In this exercise we look among 14 crystals that contain zinc for one with a minimum direct gap of 1.110 eV, within 0.200 eV. The minimum direct gap is calculated for one candidate at a time with HSE06 in the unnamed plane-wave code. All calculations start from structures that were relaxed with PBE in a previous step.

The mean atomic mass of every candidate is known in advance and is given in the following table.

\begin{tabular}{lr}
\hline
candidate & mean atomic mass (u) \\
\hline
ZnHgTeSe (P3m1) & 118 \\
Zn4CdGeO6 (Cm) & 45 \\
Mg3ZnHg2Te6 (P3m1) & 109 \\
ZnBe3Hg2Te6 (P3m1) & 105 \\
Zn6GeO7 (C2/m) & 41 \\
Mg3Zn3N4 (P2/m) & 33 \\
TiZnO3 (Pna2\_1) & 32 \\
Zn5CdO6 (Cm) & 45 \\
ZnHgO2 (P3m1) & 74 \\
ZnSn2Te2Se (P3m1) & 106 \\
Mg2ZnCd4S7 (R-3m) & 56 \\
HfZnO3 (Cm) & 58 \\
La4ZnPdO8 (C2/m) & 61 \\
Zn3Se2S (Cmcm) & 64 \\
\hline
\end{tabular}

Among crystals that contain zinc, earlier results show that the minimum direct gap is mostly smaller when the mean atomic mass is higher, which gives us a sensible order in which to test the candidates.

We start with TiZnO3, whose minimum direct gap comes out as 4.488 eV.

The result lies above the target. Following the rule of thumb, we pick a crystal whose mean atomic mass is higher, namely ZnSn2Te2Se (106 u), and obtain 1.099 eV.

That makes this crystal the one sought, and no further candidates need to be checked.